**Search over biaxial strain in the (001) plane for a target mean nearest-neighbour distance in AlGa3AsP3 (Cm)**

Using GFN1-xTB in tblite, we searched for the biaxial strain in the (001) plane that brings the mean nearest-neighbour distance of AlGa3AsP3 (Cm) to 2.413 Å, with a tolerance of 0.001 Å. Our runs are restricted to 0, +0.8, +1.6 and +2.4 %, which means any answer must come from among these points.

The search opened with a run at +2.4 %, which gave 2.426 Å.

Since stretching a crystal usually moves its atoms apart, and the value found so far was too high, the search shifted to +0.8 %, where the result was 2.413 Å.

This lies within the tolerance, so the search ended here after two runs.